# Selecting one of the crystals of space group P2_1 that contain oxygen by its band gap

Which of 10 crystals of space group P2_1 that contain oxygen has a band gap of 1.6 eV, within 0.2 eV? The band gap is calculated for one candidate at a time with r2SCAN in GPAW. As a guide, the mean atomic mass of each candidate, already known, is listed in the following table.

\begin{tabular}{lr}
\hline
candidate & mean atomic mass (u) \\
\hline
SiGeN2O & 28.95 \\
Na2PHO4 & 17.74 \\
ZrHfSn2O8 & 52.93 \\
SiO2 & 20.03 \\
SiGeAs2O & 53.31 \\
ZrHfO4 & 55.62 \\
SiGeP2O & 35.73 \\
ScTaO4 & 48.32 \\
SiGeSn2O8 & 38.84 \\
VPb2Se2ClO8 & 56.19 \\
\hline
\end{tabular}

Earlier results for crystals of space group P2_1 that contain oxygen show that those with a higher mean atomic mass mostly have a smaller band gap. This guides the choice of the next candidate.

The first run is for ZrHfO4 and gives 4.3 eV. The value is too high, so the search turns to a higher mean atomic mass: VPb2Se2ClO8, at 56.19 u, gives 1.5 eV. That is within the tolerance, so this is the crystal the search was meant to find.